Which of 8 crystals that contain hafnium has a band gap of 4.27 eV, within 0.20 eV? To find out, we calculate the band gap of one candidate after another with PBEsol in VASP. These calculations start from structures that had previously been relaxed with PBE. Each candidate's mean atomic mass, which is known beforehand, is given below.

```
candidate  structure  mean atomic mass (u)
HfGeN2O           Cm                    59
HfTi2GeO8       Imm2                    40
ZrHfCN         P-6m2                    74
ZrHfSi2O8        I-4                    38
ZrHfO4          Pban                    56
HfMoN2         P-6m2                    76
HfC        rock salt                    95
HfTa4WC6        P3m1                    97
```

Among crystals that contain hafnium, a higher mean atomic mass has mostly gone together with a smaller band gap in earlier results. The search uses this as a guide. Starting with HfC, we obtain a band gap of 0.00 eV. That is below the target, so we choose HfTi2GeO8, whose mean atomic mass of 40 u is lower. It gives 1.39 eV. Since the value is too low, the next candidate is ZrHfSi2O8, with a lower mean atomic mass of 38 u. Its result is 4.25 eV. It matches the target of 4.27 eV within the tolerance, and the search stops after three runs.